**Locating a given band gap among crystals that contain gallium**

To identify which of 12 crystals that contain gallium had a band gap of 1.2 eV within 0.1 eV, the candidates were calculated individually with LDA in the unnamed code.

The table below gives the volume per atom of every candidate, as known from previous calculations.

| candidate | structure | volume per atom (Å³) |
|---|---|---|
| Ga3AlAs4 | P-43m | 22.1 |
| GaInAs2 | R3m | 24.7 |
| ScGa7N8 | Cm | 11.4 |
| GaGeTe | R-3m | 26.5 |
| NaGa4 | I4/mmm | 18.7 |
| Ga2O3 | C2/m | 10.2 |
| Ga2Cu | P4/mmm | 14.5 |
| GaN | zinc blende | 11.1 |
| GaCuSe2 | chalcopyrite | 20.8 |
| GaIn15O24 | R-3 | 12.5 |
| Ga2O3 | Cmcm | 8.9 |
| GaIn15O24 | C2 | 12.5 |

Earlier work on crystals that contain gallium had shown a general tendency for a larger volume per atom to accompany a smaller band gap, and the search followed this tendency.

1. Ga2Cu was calculated first, and its band gap was found to be 0.0 eV.
2. As the value fell short of the target, the next candidate was Ga2O3 (Cmcm), whose volume per atom was smaller at 8.9 Å³. The result was 1.8 eV.
3. A straight line through the last two results put the target at a volume per atom of about 10.8 Å³. Of the candidates left, GaN came nearest, at 11.1 Å³, and it gave 2.0 eV.
4. The outcome for GaN did not follow the rule of thumb, showing that the volume per atom was only a partial guide, and the search continued. As the value exceeded the target, the next candidate was GaIn15O24 (C2), whose volume per atom was larger at 12.5 Å³. The result was 1.2 eV.

With this result the search was complete, as the crystal met the target.